Finding the pressure that gives CdS (zinc blende) a target elastic constant C44

We want the pressure at which CdS (zinc blende) has an elastic constant C44 of 22.62 GPa, to within 0.40 GPa. The runs use PBEsol in Quantum ESPRESSO 7.5. The available settings are 0, 2, 4 and 8 GPa. There are no runs at any other setting.

We start at 8 GPa. That gives 17.96 GPa. Too low at an extreme setting means the search can only move one way. The next run uses 2 GPa and returns 24.49 GPa. A linear estimate from the last two runs gives about 3.7 GPa. The closest available setting is 4 GPa, and it gives 22.56 GPa. Inside the tolerance. The search finishes after three runs.

The table lists every run described above, in the order in which they were made.

```
pressure (GPa),C44 (GPa)
8,17.96
2,24.49
4,22.56
```